## Progress report: searching crystals of two elements for a chosen density

We are looking for a crystal among 11 crystals of two elements whose density is 11.20 g/cm³, to within 0.40 g/cm³. Each candidate is calculated with LDA in VASP, one after the other.

For each candidate we already know the mean atomic mass, as shown below.

```
candidate,structure,mean atomic mass (u)
SrSi,Cmcm,58
ZrN,rock salt,53
SiSn,rock salt,73
YGe2,P6/mmm,78
CuW,P4/mmm,124
GePb3,P2/m,174
SiS2,Pa-3,31
Ag3Sn,Pmmn,111
TiCu,Pmma,56
BeAu,CsCl type,103
WC,zinc blende,98
```

For crystals of two elements, previous results suggest that the mean atomic mass and the density tend to rise together: a higher mean atomic mass mostly means a higher density. The search makes use of this.

Our first calculation was for CuW. Its density is 15.42 g/cm³. That is too high, so the next candidate should have a lower mean atomic mass. We chose YGe2, whose mean atomic mass is 78 u, and it gives 6.36 g/cm³. Drawing a straight line through the last two results, we expect the target at a mean atomic mass of roughly 103 u. BeAu, with 103 u, is the nearest remaining candidate and gives 13.89 g/cm³. A straight line through the last two results puts the target at a mean atomic mass of about 94 u. Of the remaining candidates, WC (98 u) comes nearest, and it gives 12.97 g/cm³. After four runs, we stop here without a suitable crystal. To meet the target of 11.20 g/cm³, the mean atomic mass should lie between 78 u and 98 u, as both our results and the search rule indicate. No remaining candidate has mean atomic mass in that interval. The closest we came was WC, with 12.97 g/cm³.